On the pressure required for a prescribed volume per atom of LuTiSeO6 (P312)

At which pressure does the volume per atom of LuTiSeO6 (P312) come to 11.30 Å³, within 0.04 Å³? This is determined from PBE calculations carried out in VASP 6.6.1. The available runs are restricted to 0, 4, 8 and 12 GPa, and no intermediate settings can be computed.

The initial run is made at 12 GPa and yields 11.07 Å³.

The current value is too low. It is known that pressure lowers the volume per atom. The search therefore moves to 8 GPa, which yields 11.32 Å³.

The result is within the tolerance, so the search is complete after two runs.

From interpolation between the calculated points, a value of exactly 11.30 Å³ corresponds to about 8.32 GPa.